Which of 9 crystals that contain aluminium has an effective hole mass of 1.463 mₑ, within 0.080 mₑ? To answer this, the candidates are calculated one at a time with mBJ in VASP. The structures used here come from an earlier relaxation with r2SCAN. The following table collects known values. It lists the band gap of each candidate, as found in earlier calculations.

| candidate | band gap (eV) |
|---|---|
| YTaNbAlO8 (P2) | 4.25 |
| AlGa4InN6 (P3) | 2.90 |
| LaY2AlO6 (Cmc2_1) | 5.23 |
| YScAl2O6 (Imm2) | 4.95 |
| Al3Ga3SbAs5 (Cm) | 1.31 |
| Al3B2P5 (R3m) | 1.71 |
| SrTiAl2O6 (R32) | 2.24 |
| AlGa2As3 (Cm) | 1.72 |
| Sc3Al2InN6 (Amm2) | 2.56 |

The choice is guided by earlier results. For crystals that contain aluminium, those with a larger band gap mostly show a larger effective hole mass.

1. The search begins with Al3Ga3SbAs5, which gives 0.247 mₑ.
2. This is too low. So the next candidate should have a larger band gap. It is AlGa4InN6, with a band gap of 2.90 eV. It gives 0.594 mₑ.
3. This lies below the target. A crystal with a larger band gap is tried next: YScAl2O6, at 4.95 eV. The result is 1.450 mₑ.

This crystal fits. Three runs were made in all.